Which of the point defects in crystals that contain nitrogen reaches the wanted defect formation energy

This workflow searches 11 point defects in crystals that contain nitrogen for one whose defect formation energy equals -3.594 eV to within 0.300 eV, calculating candidates one after another with PBE in VASP 6.6.1.

As a starting point, the workflow draws on earlier calculations of the outward shift of the neighbours, listed here for every candidate.

| candidate | crystal structure | defect | mean outward shift of neighbours (Å) |
|---|---|---|---|
| InAlN2 | P3m1 | Al-on-In antisite (site 2 of 4), cell of 48 atoms | -0.218 |
| AlGa3InN5 | Cm | Ga vacancy (site 1 of 3), cell of 29 atoms | 0.226 |
| YAl2GaN4 | P3m1 | N vacancy (next to 3 Al and 1 Ga), cell of 31 atoms | 0.013 |
| ScAlInN3 | P3m1 | N vacancy (next to 3 In and 3 Sc), cell of 23 atoms | -0.004 |
| Zr3TiN4 | Pmmm | Ti vacancy, cell of 31 atoms | 0.103 |
| Hf4TiCN4 | R3m | C-on-N antisite (site 4 of 4), cell of 30 atoms | -0.023 |
| TaMoN | P4/nmm | N vacancy, cell of 23 atoms | -0.022 |
| YAl2InN4 | P-42m | Y vacancy, cell of 31 atoms | 0.086 |
| YScAlN3 | P3m1 | Sc vacancy, cell of 23 atoms | 0.124 |
| Al3Ga3P5N | Cm | Al-on-Ga antisite (next to 2 N and 2 P), cell of 36 atoms | -0.076 |
| HfWN2 | P-6m2 | N vacancy (next to 2 Hf and 3 W), cell of 31 atoms | 0.041 |

Among point defects in crystals that contain nitrogen, earlier results show that those with a larger outward shift of the neighbours mostly have a higher defect formation energy. This guides the choice of the next candidate.

For the Y vacancy in YAl2InN4, the first crystal calculated, the defect formation energy is 7.753 eV. Since the result lies above the target, a crystal with a smaller outward shift of the neighbours is taken next: the Al-on-In antisite in InAlN2, at -0.218 Å, which gives -3.434 eV. This crystal is therefore the one the search was looking for, and the search ends after two runs.